# Searching bismuth-doped crystals for a wanted change in volume per atom

We looked for a crystal among 15 bismuth-doped crystals whose change in volume per atom is 5.403 %, within 0.100 %, calculating one candidate at a time using MACE-MPA-0+D3(BJ) in MACE. The table lists the distance to the site's neighbours of the candidates, as obtained in earlier calculations.

| candidate | crystal structure | defect | mean distance to neighbours (Å) |
|---|---|---|---|
| Cd2TeSe | P3m1 | Bi-doped, cell of 32 atoms | 2.99 |
| Cd4Hg2SeS5 | P3m1 | Bi-doped, cell of 36 atoms | 2.81 |
| WMo3S8 | Pmm2 | Bi-doped, cell of 24 atoms | 2.63 |
| Ta2VO6 | P4_2/mnm | Bi-doped, cell of 36 atoms | 2.29 |
| CdSnP2 | I-42d | Bi-doped, cell of 32 atoms | 2.68 |
| HgS | P3_221 | Bi-doped, cell of 24 atoms | 2.73 |
| Mg2SiSnN4 | C2 | Bi-doped, cell of 32 atoms | 2.20 |
| In4TeSeS2 | P3m1 | Bi-doped, −1.5% biaxial strain in the (0001) plane, cell of 32 atoms | 2.88 |
| Si3N4 | P31c | Bi-doped, cell of 28 atoms | 2.13 |
| MgCdTe2 | P3m1 | Bi-doped, cell of 36 atoms | 3.07 |
| Mg2SeS | P3m1 | Bi-doped, cell of 32 atoms | 2.73 |
| W2Mo2SeS7 | P3m1 | Bi-doped, cell of 48 atoms | 2.86 |
| PtSnS4 | P3m1 | Bi-doped, cell of 36 atoms | 2.73 |
| InSe | P6_3/mmc | Bi-doped, cell of 32 atoms | 2.87 |
| Ga2CdSe4 | I-4 | Bi-doped, cell of 35 atoms | 2.83 |

Earlier data on bismuth-doped crystals point the way here. Those with a larger distance to the site's neighbours mostly show a smaller change in volume per atom.

1. A first calculation for Bi-doped Mg2SiSnN4 yields a change in volume per atom of 1.395 %.
2. Since the value is too low, the next candidate should have a smaller distance to the site's neighbours. That is Bi-doped Si3N4, at 2.13 Å, and it yields 5.360 %.

This crystal is the one we were looking for, so the search stops here.